Screening crystals of two elements by refractive index

The aim is to find which of 12 crystals of two elements has a refractive index of 2.292 to within 0.060. Candidates are taken one at a time and calculated with PBEsol in the unnamed code. The table below gives the band gap for each candidate, taken from earlier calculations.

```
candidate    structure  band gap (eV)
GaP        zinc blende          1.458
CO2             P6_222          6.271
CaCl2             Pnma          4.985
AlSb       zinc blende          1.139
ZnS             P6_3mc          2.102
MgSe          wurtzite          2.518
HfS2            Pca2_1          0.994
GaSe              Pnnm          1.134
Zr3N4            I-43d          1.457
ThO2            rutile          4.105
SiO2            P6_222          5.544
TiO2          P4_2/nmc          2.452
```

In crystals of two elements, as earlier results show, the refractive index mostly decreases as the band gap becomes larger. This served as our guide in the search.

First we calculate AlSb and obtain 3.442.

Since the value is too high, the next choice is ThO2, with a larger band gap of 4.105 eV. Its result is 2.086.

The last result falls short, so we go to MgSe, where the band gap is smaller (2.518 eV). The calculation gives 2.180.

Too low, so we move to a smaller band gap. The candidate TiO2 has 2.452 eV and gives 2.825.

It is worth recording how this search ended. The runs completed so far, read alongside the search rule, indicate that the crystal we are looking for should have a band gap between 2.452 eV and 2.518 eV. None of the remaining candidates lies in that window, so the search closes without a result. Of the crystals computed, MgSe came closest, with 2.180.